Problem: find the share of Si replaced by Ge for which the calculated Debye temperature of Si (diamond) lies within 8 K of 409 K. Method: Tersoff, in LAMMPS. Only the following settings are available for runs: 0, 12.5, 50 and 75 %.

At 12.5 %, the starting point, the result is 533 K. This is too high, and one run cannot tell us which way to go. A second run at 50 % gives 453 K.

If the value changes linearly, the target lies at about 71 %. So we take 75 %, the nearest setting, and find 413 K. Since this is within the tolerance, the search is finished after three runs.